**Biaxial strain in the (001) plane needed for a target in-plane stress of GaAlP2 (P-4m2)**

For GaAlP2 (P-4m2), the in-plane stress depends on the biaxial strain in the (001) plane. Runs with PBEsol in VASP find the biaxial strain in the (001) plane that gives 1.313 GPa, within 0.300 GPa. The choice of setting is limited to -2, -1, +1 and +2 %.

Start at -2 %. The run gives -2.846 GPa.

Result so far: too low. From physics, more stretching needs more tensile stress. The search therefore continues with +1 %, which gives 1.292 GPa.

This is close enough. The search stops.